Finding the biaxial strain in the (0001) plane that gives GdAgS2 (R3m) the wanted density

The density of GdAgS2 (R3m) depends on the biaxial strain in the (0001) plane. Target: 5.085 g/cm³, tolerance 0.006 g/cm³. Each run is a PBE calculation in VASP. Results can be obtained only for -3.6, -2.4, -1.2 and 0 %.

First run, at 0 %: 5.068 g/cm³. The value so far is too low. Since stretching a crystal usually lowers its density, the next setting is -2.4 %. It gives 5.140 g/cm³.

The target lies between the results at -2.4 % and 0 %. Next is -1.2 %, between them. It gives 5.098 g/cm³. The target 5.085 g/cm³ sits between the results for -1.2 % and 0 %. These settings are neighbours, and no setting lies between them. Neither result is within the tolerance. Best result: 5.098 g/cm³, from -1.2 %. Estimated crossing point on a straight line: about -0.7 %.